I looked for the pressure that brings the minimum direct gap of InAlN2 (P3m1) to 0.940 eV, within 0.005 eV, using PW91 in FLEUR. Structural relaxation was done separately, with PBE, before any of these values were calculated. Only 0, 1.5, 3, 4.5 and 6 GPa are available as settings for the runs, so intermediate values can't be checked directly.

The first run, at 0 GPa, gives 0.911 eV.

Since the first run used an extreme setting and its value was too low, the search can only move one way from there. The next run, with 1.5 GPa, gave 0.939 eV.

Good enough, as it's inside the tolerance, and the search ends there.